Search for a wanted ionisation energy among films with (110) faces

Among 11 films with (110) faces, the task is to find one with an ionisation energy of 6.29 eV, within 0.20 eV. The ionisation energy is calculated with r2SCAN+rVV10 in VASP 6.6.1, one candidate at a time. The structures used here come from an earlier relaxation with PBE.

From earlier calculations, the band gap is already known for each candidate. The values are as follows.

```json
[
  {"candidate": "Sn2H(110)", "crystal structure": "–", "film": "9 Å, H-capped, H at the surface", "band gap (eV)": 0.6},
  {"candidate": "In2Se3(110)", "crystal structure": "Imm2", "film": "11.6 Å", "band gap (eV)": 1.6},
  {"candidate": "RbKAu2(110)", "crystal structure": "Heusler", "film": "5.8 Å", "band gap (eV)": 1.4},
  {"candidate": "GeSn(110)", "crystal structure": "zinc blende", "film": "8.8 Å, H-capped", "band gap (eV)": 0.9},
  {"candidate": "Ge2N2O(110)", "crystal structure": "Imm2", "film": "11.8 Å", "band gap (eV)": 2.1},
  {"candidate": "MgO(110)", "crystal structure": "rock salt", "film": "9.0 Å", "band gap (eV)": 2.5},
  {"candidate": "BaTe(110)", "crystal structure": "rock salt", "film": "12.5 Å", "band gap (eV)": 1.5},
  {"candidate": "LuN(110)", "crystal structure": "rock salt", "film": "10.1 Å", "band gap (eV)": 1.0},
  {"candidate": "HfSnO4(110)", "crystal structure": "C2/m", "film": "11.3 Å", "band gap (eV)": 2.8},
  {"candidate": "InN(110)", "crystal structure": "zinc blende", "film": "14.3 Å", "band gap (eV)": 0.4},
  {"candidate": "YScN2(110)", "crystal structure": "P4/mmm", "film": "9.5 Å", "band gap (eV)": 0.5}
]
```

In earlier results for films with (110) faces, the band gap and the ionisation energy mostly rise together, so that a larger band gap tends to mean a higher ionisation energy. The candidates are picked with this in mind. The first candidate is Ge2N2O(110), and its ionisation energy comes out at 7.13 eV. This is too high, so the next candidate has a smaller band gap: In2Se3(110), whose band gap is 1.6 eV. It gives 6.31 eV. This is the crystal the search was looking for.